## The share of Ag replaced by Li needed for a given longitudinal speed of sound of AgBr (rock salt)

Calculations with PBEsol in VASP 6.6.1 are used to find at which share of Ag replaced by Li the longitudinal speed of sound of AgBr (rock salt) equals 3.6 km/s, within 0.1 km/s. Calculations are available only at 0, 25, 75 and 100 %.

Starting at 25 %, the result is 3.2 km/s. The result lies below the target. Since one run cannot show the direction, a second one is made at 100 %. It yields 3.9 km/s. A straight line through the last two runs reaches the target at about 68 %. The nearest available setting is 75 %, which gives 3.6 km/s. This meets the target of 3.6 km/s within the tolerance, which ends the search.

All the runs described above are collected in the following table, in the order they were carried out.

| share replaced (%) | longitudinal speed of sound (km/s) |
|---|---|
| 25 | 3.2 |
| 100 | 3.9 |
| 75 | 3.6 |